The question addressed was which of 10 crystals that contain silicon would have an effective electron mass of 0.20 mₑ with a tolerance of 0.04 mₑ. Calculations with PBE in VASP 6.6.1 were performed on one candidate at a time. The table below gives the minimum direct gap of every candidate, as known from previous calculations.

| candidate | minimum direct gap (eV) |
|---|---|
| Mg3Si2SnN6 (P31m) | 0.405 |
| HfSiGePbO8 (P2) | 1.170 |
| Li3SiC2 (Imm2) | 1.274 |
| SnSiO3 (cubic perovskite) | 2.181 |
| Ga2SiGeO7 (Cm) | 2.484 |
| MgIn2SiO6 (P-6m2) | 0.536 |
| Ti5SiN8 (I-4) | 1.275 |
| ZrHfSi2O8 (P2) | 4.014 |
| Hf2Si3C5 (P3m1) | 1.173 |
| Lu2Si3N4O3 (P-42_1m) | 3.295 |

Earlier results for crystals that contain silicon showed that those with a larger minimum direct gap mostly had a larger effective electron mass, and this guided the choice of candidates.

For HfSiGePbO8, the first candidate, the calculated effective electron mass was 0.29 mₑ. The value lay above the target, so the search moved to a smaller minimum direct gap. For MgIn2SiO6, with 0.536 eV, the calculation gave 0.18 mₑ. This crystal satisfied the requirement of 0.20 mₑ, and the search closed after two runs.